At which strain along [010] under uniaxial stress does the effective electron mass of HfTiO4 (Pmn2_1) reach 0.972 mₑ, to within 0.005 mₑ? Calculations with PBEsol in VASP are used to find out. Calculations can be run only at the following settings: -3, -1.5, 0, +1.5 and +3 %.

At 0 %, the starting point, the result is 1.010 mₑ. That is too high, and one run does not show which way to go, so a second run is made at +1.5 %. It gives 0.985 mₑ. We are closer but not yet there. A run further on, at +3 %, yields 0.972 mₑ. The result falls within the tolerance, so no further runs are needed. In all, three runs were made.